We look for the pressure that gives NdVO3 (cubic perovskite) a volume per atom of 10.78 Å³, within 0.01 Å³, using PBEsol calculations in VASP 6.6.1. The available runs cover 0, 1.5, 3, 4.5 and 6 GPa and nothing in between.

We start at 0 GPa and obtain 11.01 Å³. The value so far is too high. Since pressure lowers the volume per atom, the next setting to try is 1.5 GPa, which gives 10.93 Å³. A linear estimate based on the last two runs lands at about 4.3 GPa, so the next run uses 4.5 GPa, the nearest available setting. It gives 10.78 Å³. This result falls inside the tolerance, and the search stops here.